Shear modulus among crystals that contain zinc

Which of these 11 crystals that contain zinc has a shear modulus of 56.5 GPa, within 2.0 GPa? Each candidate is calculated in turn, with SevenNet-0 in SevenNet.

We start from known values. Earlier calculations give the following formation energy for the candidates:

| candidate | structure | formation energy (eV/atom) |
|---|---|---|
| RbZn2BBr2O3 | R32 | −1.817 |
| Li2Zn2PN | R3m | −0.316 |
| ZnCuSe2 | R3m | −0.395 |
| ZnSiO3 | C2/m | −2.087 |
| Zn3Se2S | I-4m2 | −0.745 |
| Zn5HgTe6 | Cm | −0.439 |
| KMg3ZnAsO3 | Amm2 | −1.533 |
| Zn2Al3InO8 | R-3m | −2.329 |
| Sc2ZnN2F2 | F-43m | −1.951 |
| ZnSiO3 | R32 | −2.047 |
| ZnCd4O5 | R-3m | −1.083 |

Earlier results for crystals that contain zinc show a trend. Those with a higher formation energy mostly have a lower shear modulus. This guides the choice.

Start with ZnSiO3 (R32). Result: 67.4 GPa.

The result is above the target. So the next pick is KMg3ZnAsO3, with a higher formation energy of −1.533 eV/atom. It gives 21.5 GPa.

Linear estimate from the last two results: a formation energy of about −1.925 eV/atom. The nearest remaining candidate is Sc2ZnN2F2 (−1.951 eV/atom). Result: 26.1 GPa.

Summary of the search. Expected range of the formation energy: −2.047 eV/atom to −1.951 eV/atom. Untried candidates in that range: none. Closest result: ZnSiO3 (R32), with 67.4 GPa. The search ends without finding the wanted crystal.